For W2Se3S (single layer), where does the mean nearest-neighbour distance hit 2.4266 Å, to within 0.0030 Å, as we vary the biaxial strain in its plane? We find out with Stillinger-Weber in LAMMPS 22 Jul 2025. Now, runs can be done at -2, -1, 0, +1 and +2 %, but not at any other setting.

The first run is at 0 %, and it comes out at 2.4562 Å. The value so far is too high, and since stretching a crystal usually moves its atoms apart, the next setting to try is -1 %, which gives 2.4420 Å.

A straight line through the last two runs reaches the target at about -2.1 %. The nearest setting we can use is -2 %, and it gives 2.4276 Å. That is within the tolerance of the target, so the search stops here.